Finding the biaxial strain in the (001) plane that gives YInN2 (P4/nmm) the wanted mean nearest-neighbour distance

The aim is to find the biaxial strain in the (001) plane at which YInN2 (P4/nmm) has a mean nearest-neighbour distance of 2.2564 Å, to within 0.0020 Å. Each run uses PBEsol in VASP. Calculations are available only at -0.75, 0, +0.75 and +1.5 %.

The search begins at +0.75 %, which gives 2.2696 Å. Since the value is too high and one run cannot indicate the direction, +1.5 % is tried next and gives 2.2563 Å.

With the target at 2.2564 Å, the result falls within the tolerance. The search therefore stops. An interpolation between the runs places the exact value of 2.2564 Å near +1.494 %.